Looking through crystals that contain tellurium for a given bulk modulus

I used PBEsol in VASP 6.6.1 to find which of 8 crystals that contain tellurium reaches a bulk modulus of 14.9 GPa. The tolerance was 1.0 GPa, and each run covered one candidate. Each candidate's mean nearest-neighbour distance is known from earlier calculations, as follows:

| candidate | mean nearest-neighbour distance (Å) |
|---|---|
| Zn2CdTeS2 (P3m1) | 2.43 |
| Cs2Te3 (Cmc2_1) | 3.22 |
| ZnBeTe2 (P-4m2) | 2.50 |
| Cs2TiAg2Te4 (P4_2/mcm) | 2.93 |
| SnTe (NiAs type) | 3.17 |
| MgCdTeSe (P3m1) | 2.64 |
| CaPbTe2 (R-3m) | 3.18 |
| BaTe2S (P-42_1m) | 2.73 |

For crystals that contain tellurium, earlier results link the two properties in opposite directions. Those with a larger mean nearest-neighbour distance mostly have a lower bulk modulus. I picked candidates on that basis.

1. I started with Zn2CdTeS2, which gives 60.7 GPa.
2. Too high, so I picked Cs2Te3, whose mean nearest-neighbour distance is larger at 3.22 Å. Its result is 15.0 GPa.

This is the one. The search among the crystals stops here.